Among 16 films with (001) faces, a crystal with an ionisation energy of 3.54 eV, within 0.20 eV, is sought. Each ionisation energy comes from a PBE calculation in CP2K, done one candidate after another. From earlier calculations, the band gap is known for every candidate:

```json
[
  {"candidate": "Ge(001)", "crystal structure": "diamond", "film": "7.1 Å, H-capped", "band gap (eV)": 1.413},
  {"candidate": "BaSiN2(001)", "crystal structure": "Cmce", "film": "11.3 Å", "band gap (eV)": 1.938},
  {"candidate": "Ca3Sn2Br10(001)", "crystal structure": "–", "film": "11 Å, Sn at the surface", "band gap (eV)": 2.839},
  {"candidate": "YSc4N5(001)", "crystal structure": "I4/m", "film": "9.2 Å", "band gap (eV)": 0.185},
  {"candidate": "Ge5Sn(001)", "crystal structure": "C2/m", "film": "10.7 Å, H-capped", "band gap (eV)": 0.478},
  {"candidate": "SrCaGe(001)", "crystal structure": "Pnma", "film": "9.2 Å", "band gap (eV)": 0.148},
  {"candidate": "PtSnSe(001)", "crystal structure": "P2_13", "film": "6.4 Å", "band gap (eV)": 0.686},
  {"candidate": "Mg4ZnO5(001)", "crystal structure": "Immm", "film": "15.1 Å", "band gap (eV)": 1.686},
  {"candidate": "CaO(001)", "crystal structure": "–", "film": "14 Å, Ca at the surface", "band gap (eV)": 3.311},
  {"candidate": "Sc2AlN3(001)", "crystal structure": "Immm", "film": "9.2 Å", "band gap (eV)": 0.957},
  {"candidate": "GeO2(001)", "crystal structure": "Pbcn", "film": "4.8 Å", "band gap (eV)": 2.838},
  {"candidate": "ZrO2(001)", "crystal structure": "rutile", "film": "4.8 Å", "band gap (eV)": 2.531},
  {"candidate": "PbS(001)", "crystal structure": "–", "film": "15 Å, Pb at the surface", "band gap (eV)": 0.581},
  {"candidate": "Al2Ge2O7(001)", "crystal structure": "C2/c", "film": "9.1 Å", "band gap (eV)": 3.236},
  {"candidate": "ScAlO3(001)", "crystal structure": "Pnma", "film": "5.0 Å", "band gap (eV)": 3.147},
  {"candidate": "Ti3S2O4(001)", "crystal structure": "–", "film": "7 Å, S at the surface", "band gap (eV)": 1.056}
]
```

Earlier results for films with (001) faces show that those with a larger band gap mostly have a higher ionisation energy, and this guides the choice.

First, PtSnSe(001) is calculated, giving 5.29 eV.

SrCaGe(001) follows, as its band gap of 0.148 eV is smaller and the last result was too high. The result is 2.41 eV.

A straight line through the last two results puts the target at a band gap of about 0.359 eV. Of those left, Ge5Sn(001) comes nearest (0.478 eV), and it gives 4.58 eV.

The last two results, joined by a straight line, suggest a band gap near 0.320 eV. Next is YSc4N5(001) (0.185 eV), the closest remaining, with 3.43 eV.

This matches the target of 3.54 eV within the tolerance, and after four runs the crystal sought has been found.